**Matching a required band gap within a set of crystals that contain zinc**

This entry documents a search among 13 crystals that contain zinc for a band gap of 1.4 eV (tolerance 0.2 eV), evaluating candidates individually with HSEsol in the unnamed code. Before the present calculations, each structure was relaxed with PBE. The candidates and their known mean atomic mass are as follows.

```
candidate          mean atomic mass (u)
ZnHg2SeS2 (P3m1)                    102
ScZnGaO4 (Imma)                      35
TiZnO3 (Pna2_1)                      32
Mg2ZnCdO4 (Cm)                       36
ZnIn2PbO6 (P-6m2)                    60
MgZn2O3 (P2_1/m)                     34
Zn5TeSe3S (Imm2)                     72
MgZn2O3 (P3m1)                       34
MgZn2O3 (P2/m)                       34
BaCaZnN2 (Cmcm)                      54
ZnCdSiO4 (Pmma)                      39
ZrTiZn2O6 (C2/m)                     37
Sc3Zn2GaO8 (R-3m)                    33
```

The choice of candidate is guided by earlier results for crystals that contain zinc: where the mean atomic mass is higher, the band gap is mostly smaller. Calculated first, TiZnO3 has a band gap of 4.5 eV. The value is above the target. Next comes a crystal with a higher mean atomic mass: ZnIn2PbO6, at 60 u. Its result is 0.0 eV. The straight line through the two most recent results reaches the target at a mean atomic mass of about 51 u. BaCaZnN2, whose mean atomic mass of 54 u is nearest, yields 1.5 eV. This crystal is the one that was sought, and the search ends here.